We want to know the biaxial strain in the (010) plane for which the minimum direct gap of Cs2Pb2IBr5 (Cmmm) comes to 1.334 eV within 0.006 eV. Calculations with LDA, carried out in CP2K 2026.2, will tell us. For this task, the runs have been set up at -0.8, 0, +0.8 and +1.6 % and at no other settings.

We begin with a run at 0 %, which gives 1.311 eV.

The result falls short of the target. To find out which way to move, we need a second run, at +0.8 %, and this one gives 1.337 eV. Since the value now falls within the tolerance, no further runs are needed, and the search finishes after two runs.